The question was at which biaxial strain in the (001) plane the c-axis phonon-limited resistivity at 300 K of V (bcc) reached 24.43 μΩ cm, within 0.04 μΩ cm. We answered it with PBEsol calculations in the unnamed plane-wave code. The available settings were -1, -0.5, +0.5 and +1 %. No others could be used.

The search began at -0.5 %, which gave 23.64 μΩ cm. The value lay below the target. One run could not tell us which way to move. At +0.5 %, we got 24.01 μΩ cm. Still short of the target, but in the right direction. We continued to +1 %, which gave 24.45 μΩ cm. That fell within the tolerance. No further run was needed.